This part concerns GaTe (single layer). Using PBE calculations in GPAW 26.7.0, I search for the biaxial strain in its plane at which its maximum zone-centre phonon frequency without LO shift is 273.74 cm⁻¹, give or take 0.40 cm⁻¹. For this question I am limited to the settings 0, +0.8, +1.6 and +2.4 %, and I cannot place runs between them.

I started at +2.4 %, which gives 267.95 cm⁻¹. First run: extreme setting, value too low. Remaining settings lie on one side. Run at +1.6 % gives 270.77 cm⁻¹. Drawing a straight line through the last two results, I estimate the target at roughly +0.76 %. I ran the closest available setting, +0.8 %, and got 273.47 cm⁻¹. Since this is within the tolerance, no further runs were needed.

For reference, here are the runs from this report in the order in which I carried them out.

| strain (%) | max. phonon at Γ, no LO shift (cm⁻¹) |
|---|---|
| 2.4 | 267.95 |
| 1.6 | 270.77 |
| 0.8 | 273.47 |